Searching crystals of two elements for a target transverse speed of sound

Among 8 crystals of two elements, one with a transverse speed of sound of 2.5 km/s, within 0.1 km/s, is sought. Candidates are calculated one at a time with PBEsol in VASP.

Earlier calculations give the volume per atom of each candidate, as listed below.

```
candidate    structure  volume per atom (Å³)
OsS2              Pa-3                 14.70
AuSn              Cmmm                 21.18
LiPb            P4/mmm                 21.63
LuRh2      cubic Laves                 16.70
Li3P          P6_3/mmc                 14.34
SnF2          fluorite                 16.23
LiGd         CsCl type                 25.03
Ti3Hg       Cu3Au type                 16.95
```

Within crystals of two elements, volume per atom and transverse speed of sound mostly move in opposite directions in earlier results, with a larger volume per atom giving a lower transverse speed of sound. This guides which candidate comes next.

The search starts with Li3P, which gives 4.9 km/s. That lies above the target. Choosing a larger volume per atom leads to AuSn, at 21.18 Å³, which gives 0.6 km/s. Linear estimate from the last two results: a volume per atom of about 18.16 Å³. The closest remaining candidate is Ti3Hg, at 16.95 Å³, giving 2.5 km/s. The answer is Ti3Hg, with 2.5 km/s, after three runs.